### Pressure as a means of fixing the volume per atom of SrTi2PbO6 (P4/mmm)

Aim: to find the pressure at which the volume per atom of SrTi2PbO6 (P4/mmm) reaches 11.20 Å³, within 0.05 Å³. Method: revTPSS calculations in VASP 6.6.1. Calculations can be carried out at the following settings only: 0, 5, 10 and 20 GPa.

At 0 GPa the first result is 12.23 Å³.

At this stage the result is too high, and pressure lowers the volume per atom. Setting 5 GPa is therefore run next. It gives 11.91 Å³.

On a linear estimate the target lies at about 16.1 GPa. Of the settings available, 20 GPa is nearest. It gives 11.17 Å³.

With this result inside the tolerance, the search is concluded.